The target is a band gap of 0.80 eV, within 0.08 eV, among 14 crystals that contain indium. Each candidate is calculated separately with LDA in ABINIT. Relaxation of the structures was done separately, with PBE.

The table lists the known mean atomic mass of every candidate.

```
candidate          mean atomic mass (u)
In4Sb2AsP (Pm)                   101.09
AlGaIn2O6 (P-6m2)                 42.23
AlInP2 (R3m)                      50.94
ScAl2InN4 (Pm)                    33.72
AlInSbAs (Pmm2)                   84.62
Al5InAs3P3 (Cm)                   47.28
YIn2N3 (Immm)                     60.09
ScIn3O6 (R3)                      48.54
YSc2InN4 (I-4m2)                  43.71
YIn3N4 (Cmmm)                     61.17
YScInN3 (I4mm)                    48.45
LiIn2Rh (Heusler)                 84.87
ScIn3N4 (Pm-3m)                   55.68
In2O3 (R-3c)                      55.53
```

For crystals that contain indium, earlier results link a higher mean atomic mass to lower values of band gap in most cases, which guides the choice of candidate.

1. The first result, for ScAl2InN4, is 2.11 eV.
2. This is more than the target, which points toward a higher mean atomic mass. YIn3N4, with 61.17 u, gives 0.00 eV.
3. A linear estimate from the last two results points to a mean atomic mass of about 50.76 u. The nearest remaining candidate is AlInP2, at 50.94 u, which gives 1.23 eV.
4. The last two results, joined by a straight line, suggest a mean atomic mass of about 54.52 u. Among the rest, In2O3 (55.53 u) is nearest. It gives 0.83 eV.

That meets the target of 0.80 eV, and the search stops after four runs.